# Pressure as a means of setting the minimum direct gap of InP (zinc blende)

We determine the pressure at which the minimum direct gap of InP (zinc blende) reaches 0.776 eV to within 0.010 eV, using PBEsol calculations in Quantum ESPRESSO 7.5. The settings considered here are limited to 0, 1, 2 and 3 GPa.

A first run is performed at 0 GPa and gives 0.557 eV. With the extreme setting yielding an insufficient value in the first run, the remaining candidates all lie on a single side. The subsequent calculation at 1 GPa returns 0.633 eV. From a linear estimate through the last two points, the target should lie at roughly 2.9 GPa. At 3 GPa, the closest available setting, we obtain 0.771 eV. This value meets the target within the tolerance, and no further calculations are required.